**Tuning the Fermi velocity of Hf2Ag (I4/mmm) by pressure**

At what pressure does Hf2Ag (I4/mmm) have a Fermi velocity of 4.833 ×10⁵ m/s, within 0.020 ×10⁵ m/s? PBE runs in GPAW 26.7.0 are used to find out. The crystal structures were relaxed beforehand with PBEsol. At 0, 1.5, 3 and 6 GPa a run is possible, and at no other setting.

At 1.5 GPa, the first result is 4.742 ×10⁵ m/s.

That is too low. One run cannot show which way to go, so a second one follows at 3 GPa. It gives 4.791 ×10⁵ m/s.

Going the same way, the search continues at 6 GPa. Result: 4.890 ×10⁵ m/s.

Between 3 GPa and 6 GPa, two neighbouring settings, the result passes 4.833 ×10⁵ m/s. Neither is close enough. 3 GPa is nearest, with 4.791 ×10⁵ m/s. By a straight line, the target would be reached at about 4.3 GPa.